To find the biaxial strain in the (0001) plane at which the maximum zone-centre phonon frequency without LO shift of ScAl3C3 (P6_3/mmc) is 858.40 cm⁻¹, within 2.00 cm⁻¹, I ran a series of calculations with r2SCAN in VASP 6.6.1. Runs are possible only at 0, +0.75, +1.5 and +2.25 %, so that is the set of settings to choose from.

My starting point was 0 %, and the result there was 836.52 cm⁻¹. Since the starting run sat at the extreme end of the range and its result was already too low, the search could only move the other way. I tried +1.5 % next and got 852.92 cm⁻¹. The last two runs, joined by a straight line, point to about +2.00 %. I ran the nearest setting available, +2.25 %, which came out at 861.71 cm⁻¹. The search ended without a match. The target of 858.40 cm⁻¹ lies between the results for the neighbouring settings +1.5 % and +2.25 %, but neither comes within the tolerance. +2.25 % is the closer one, giving 861.71 cm⁻¹. Interpolating linearly between the two, the target would be reached at about +1.97 %.